# Reaching a target mean nearest-neighbour distance in AlFeBi2O6 (R3) by varying the biaxial strain in the (11-20) plane

The aim is to find the biaxial strain in the (11-20) plane at which the mean nearest-neighbour distance of AlFeBi2O6 (R3) reaches 2.0161 Å, within 0.0005 Å. Calculations with MACE-MPA-0 in MACE are used to answer this. Runs can be performed at 0, +0.8, +1.6 and +2.4 %, and at no settings in between.

At +0.8 %, the first calculation gives a value of 2.0196 Å. To learn which way the value moves, a second run is made at +2.4 %, since the result so far is too high. This run gives 2.0121 Å.

A straight line through the last two runs reaches the target at about +1.55 %. The nearest available setting is +1.6 %, which gives 2.0159 Å. The result lies within the tolerance, and the search is complete after three runs.